### Exercise: tuning the maximum zone-centre phonon frequency without LO shift of Sb2Te3 (single layer) through the biaxial strain in its plane

Our target is a maximum zone-centre phonon frequency without LO shift of 175.3 cm⁻¹ for Sb2Te3 (single layer), with a tolerance of 1.0 cm⁻¹. The quantity to vary is the biaxial strain in its plane. Calculations are done with PBE in GPAW. The calculations are limited to the settings -3, -1.5, 0, +1.5 and +3 %.

A first calculation at 0 % yields 169.8 cm⁻¹. That is too low. A single point does not show the trend. A run at +3 % gives 157.7 cm⁻¹.

The linear estimate is -1.4 %. Of the available settings, -1.5 % is nearest. It yields 175.4 cm⁻¹. This is within the tolerance. The search ends here.